This section describes a search among 12 crystals of space group Pm-3m for a mean nearest-neighbour distance of 2.602 Å, with a tolerance of 0.040 Å. Calculations are performed with LAK in VASP 6.6.1, one candidate at a time.

For all candidates, the mean atomic mass is available in advance, as listed below.

```
candidate  mean atomic mass (u)
ScIn3N4                   55.68
AlSn3N                    79.42
Pb4TeSe3                 149.16
Ge                        72.63
Al8Pt7Ru                 105.16
Ti3TlN                    72.40
TiGa3N4                   39.13
Al8Pt3Ru5                 81.65
Te                       127.60
Y3MgO                     61.40
Sc3AlO                    35.57
Ca3InO                    50.21
```

Among crystals of space group Pm-3m, earlier results show that the mean nearest-neighbour distance is mostly larger where the mean atomic mass is higher. The candidates are chosen with this in mind.

A first calculation is made for Sc3AlO, yielding 2.392 Å.

A higher mean atomic mass is sought in the next candidate because the last result lies below the target. This leads to ScIn3N4, with 55.68 u, which gives 2.334 Å.

The result for ScIn3N4 moved away from the target, contrary to the rule of thumb, which shows that the mean atomic mass is not the only factor. The search is continued. A higher mean atomic mass is sought in the next candidate because the last result lies below the target. This leads to Al8Pt3Ru5, with 81.65 u, which gives 2.583 Å.

With this result inside the tolerance, the crystal is identified as the one sought, after three runs.